The question is at which biaxial strain in the (010) plane the volume per atom of WMoO6 (Pmn2_1) reaches 12.185 Å³, within 0.010 Å³. Calculations with r2SCAN+rVV10 in VASP answer it. Runs are available only at -1, 0, +1 and +2 %.

Starting at 0 %, the calculation gives 12.259 Å³. So far the result is too high. Because stretching a crystal usually gives it more volume, the search moved to -1 %. That run gave 12.185 Å³. The target of 12.185 Å³ is reached within the tolerance. The search ends here after two runs.